### HfNb2O6 (P4_2/mnm): the thickness of a film with (001) faces for a given mean nearest-neighbour distance

The question is which thickness of a film with (001) faces brings the mean nearest-neighbour distance of HfNb2O6 (P4_2/mnm) to 1.983 Å within 0.001 Å. It is answered by runs with PBEsol in VASP 6.6.1. The available settings are limited to 4.5, 9, 13.4 and 17.9 Å.

The first run, at 17.9 Å, gives 1.986 Å. The first run used an end setting. Its result is too high. So the remaining candidates all lie on one side. The run at 13.4 Å comes next. It yields 1.983 Å. This lies within the tolerance. The search ends after two runs.